Among 11 crystals that contain germanium, a crystal with a maximum zone-centre phonon frequency without LO shift of 764.7 cm⁻¹ is sought, within a tolerance of 20.0 cm⁻¹. Each candidate is calculated in turn, with PW91 in SIESTA 5.4.2.

The candidates and their volume per atom, as obtained in earlier calculations, are as follows.

```
candidate,structure,volume per atom (Å³)
GeO2,rutile,9.99
ZrGeN2,P-6m2,13.11
Si2Ge,P-3m1,21.80
Ti2Pt2SiGe,P-4m2,17.59
GeSb2S4,I-4m2,24.00
LuPdGe,P6_3mc,19.30
ZnGeN2,R3m,12.10
Ge2SnC,P-6m2,20.58
Mg2Ge,antifluorite,22.35
Ge5C3,P-43m,15.11
GeSb2Se4,I-4m2,27.26
```

For crystals that contain germanium, previous results indicate that the maximum zone-centre phonon frequency without LO shift is mostly lower when the volume per atom is larger. This is used to order the candidates. The search began with ZnGeN2. Its maximum zone-centre phonon frequency without LO shift came out as 732.7 cm⁻¹. Too low. Following the rule of thumb, GeO2 was chosen next for its smaller volume per atom of 9.99 Å³, and it gave 777.1 cm⁻¹. This identifies the crystal in question, and no further candidates were examined.